Screening point defects in crystals that contain arsenic for a target defect formation energy

To find which of 8 point defects in crystals that contain arsenic has a defect formation energy of 2.602 eV within 0.100 eV, candidates are calculated one at a time with PBE+D3(BJ) in CP2K.

Earlier calculations give the outward shift of the neighbours of each candidate, as listed below.

```
candidate    crystal structure                                                                     defect  mean outward shift of neighbours (Å)
As4Se3S3                     –                           S vacancy (site 2 of 3), sheet, cell of 29 atoms                                -0.091
BaAg2As2                I4/mmm                                               Ba vacancy, cell of 24 atoms                                -0.049
SnAs                 rock salt                                               Sn vacancy, cell of 31 atoms                                 0.047
GaIn2SbAs2                P3m1                                In vacancy (next to 4 As), cell of 23 atoms                                -0.385
GaInAsN                   P3m1                                        In-on-Ga antisite, cell of 36 atoms                                 0.212
Ga5SbAs4                    Cm                          Sb-on-As antisite (site 2 of 4), cell of 30 atoms                                 0.139
Al3Ga3As2P4               Pmm2                          As-on-Al antisite (site 1 of 3), cell of 24 atoms                                 0.129
Ga2In2As3P                Fmm2  As-on-P antisite, −1% biaxial strain in the (010) plane, cell of 32 atoms                                 0.067
```

Among point defects in crystals that contain arsenic, a larger outward shift of the neighbours has mostly gone with a lower defect formation energy in earlier results, and the search uses this as a guide. For the first candidate, the Sb-on-As antisite in Ga5SbAs4, the result is 0.508 eV. To bring the value up, a crystal with a smaller outward shift of the neighbours is chosen: the S vacancy in As4Se3S3, at -0.091 Å. It gives 1.518 eV. Joining the last two results with a straight line points to an outward shift of the neighbours of roughly -0.338 Å. Of those left, the In vacancy in GaIn2SbAs2, at -0.385 Å, is nearest. It gives 2.650 eV. At 2.650 eV, the In vacancy in GaIn2SbAs2 meets the target, and the search is complete after three runs.